At which pressure does the minimum direct gap of Li2TaNbO6 (R-3) come to 2.903 eV, within 0.005 eV? Calculations with LDA (VWN) in FLEUR answer this. Before these calculations, the structures were relaxed with PBE. Only the settings 0, 2, 4 and 8 GPa can be used for the calculations.

A first run at 0 GPa gives 2.876 eV. The starting setting sat at the edge of what is available, and the value it produced is too low. That leaves only settings on one side. Running 4 GPa next gives 2.926 eV.

From the last two runs, a linear estimate places the target near 2.2 GPa. The run at 2 GPa, the nearest available setting, gives 2.901 eV. With this result inside the tolerance, the search for 2.903 eV is complete after three runs.